Which of 13 sheets that contain niobium has a work function of 5.67 eV, within 0.05 eV? The work function is calculated for one candidate at a time with rev-vdW-DF2 in CP2K.

Previous calculations supply the mean nearest-neighbour distance for all candidates. They are listed below.

```
candidate                  form  mean nearest-neighbour distance (Å)
Nb3MoS8            single layer                                2.461
Nb2PdS6            single layer                                2.416
NbMoSe4            single layer                                2.576
HfNbS4                 4 layers                                2.503
NbO2               single layer                                2.086
NbWSe4             single layer                                2.567
Nb2WMoSe8          single layer                                2.570
NbSe2      parallel, Se over Se                                2.624
Nb2PdSe6           single layer                                2.550
NbWTe4             single layer                                2.771
NbMoTe4            single layer                                2.801
NbS2               single layer                                2.490
NbWTe3S            single layer                                2.616
```

Among sheets that contain niobium, a larger mean nearest-neighbour distance has in earlier results mostly gone together with a smaller work function. The search draws on this tendency.

The search starts with NbWTe4. The result is 5.08 eV.

The value lies below the target. A smaller mean nearest-neighbour distance is called for, and NbWTe3S, at 2.616 Å, gives 5.05 eV.

With NbWTe3S, the search moves away from the target. The mean nearest-neighbour distance clearly does not account for everything. We proceed nonetheless. The next candidate, Nb3MoS8, has a smaller mean nearest-neighbour distance of 2.461 Å, since the last result was too low. It gives 6.23 eV.

A linear estimate gives a mean nearest-neighbour distance of about 2.535 Å for the target. Of the candidates left, Nb2PdSe6 lies closest, at 2.550 Å. It gives 5.32 eV.

The straight line through the previous two results points to a mean nearest-neighbour distance of about 2.516 Å. The nearest candidate left is HfNbS4, whose mean nearest-neighbour distance is 2.503 Å. The result is 5.70 eV.

The result falls within the tolerance around the target. This crystal is therefore the one looked for, found after five runs.